For Cd3CoS4 (Amm2), I searched for the share of S replaced by Se that gives a density of 5.38 g/cm³ within 0.04 g/cm³, using calculations with PET-OMat-S in UPET. Only 0, 25, 50, 75 and 100 % could be used as settings in my runs.

My first run, at 50 %, gave 4.98 g/cm³. The first result was too low. To see which direction would bring it up, I also calculated at 0 % and got 4.53 g/cm³. I drew a straight line through my last two results, which crosses the target near 94 %. The nearest setting available was 100 %, giving 5.36 g/cm³. That is close enough to the target of 5.38 g/cm³, and the search ended after three runs.